# A target work function among films with (111) faces

This search looks for a crystal with a work function of 4.33 eV, within 0.04 eV, among 13 films with (111) faces. The work function is calculated with PBE in Quantum ESPRESSO 7.5, one candidate at a time. For each candidate, the mean nearest-neighbour distance is already known from earlier calculations. The table shows these values.

| candidate | crystal structure | film | mean nearest-neighbour distance (Å) |
|---|---|---|---|
| AuMo6(111) | – | 13 Å, Au at the surface | 2.668 |
| La3Ga(111) | Cu3Au type | 14.3 Å | 3.324 |
| ZrIr3(111) | – | 9 Å, Ir at the surface | 2.748 |
| Ag3Au(111) | Cu3Au type | 4.8 Å | 2.930 |
| Co3W(111) | Cu3Au type | 6.2 Å | 2.497 |
| Cu3Pd(111) | Cu3Au type | 4.3 Å | 2.580 |
| InMo6(111) | – | 13 Å, In at the surface | 2.669 |
| Ti3Sn(111) | Cu3Au type | 9.6 Å | 2.812 |
| Cu3Pt(111) | Cu3Au type | 6.5 Å | 2.598 |
| Sn(111) | fcc | 11.2 Å | 3.332 |
| W(111) | bcc | 12.9 Å | 2.646 |
| Ru(111) | fcc | 13.2 Å | 2.640 |
| Nb2Co3Ir3(111) | – | 9 Å, Co at the surface | 2.563 |

In earlier results for films with (111) faces, the mean nearest-neighbour distance and the work function mostly move in opposite directions. Candidates with a larger mean nearest-neighbour distance are therefore expected to have a smaller work function. This guides the choice.

La3Ga(111) is calculated first. It gives 2.97 eV. Since the value is too low, the next crystal needs a smaller mean nearest-neighbour distance. InMo6(111) has a mean nearest-neighbour distance of 2.669 Å. Its calculated value is 4.36 eV. With 4.36 eV, InMo6(111) meets the target. In total, two runs were made.